Finding the pressure at which MgGeO3 (P4mm) reaches a target minimum direct gap

The question here is at which pressure the minimum direct gap of MgGeO3 (P4mm) reaches 3.15 eV, within 0.01 eV. Calculations with r2SCAN in GPAW are used to answer it. Relaxed structures were taken from a prior step with PBE+D3(BJ). Within this work, runs are possible at 0, 0.5, 1 and 1.5 GPa and at no other settings.

A first run is made at 0.5 GPa and gives 3.07 eV. This is too low, and a single run does not show which way to go, so a second run is made at 0 GPa. It gives 3.04 eV. Drawing a straight line through the last two results puts the target at about 1.83 GPa, so the next run is at 1.5 GPa, the nearest setting available. It gives 3.15 eV. This is within the tolerance, so the search ends here.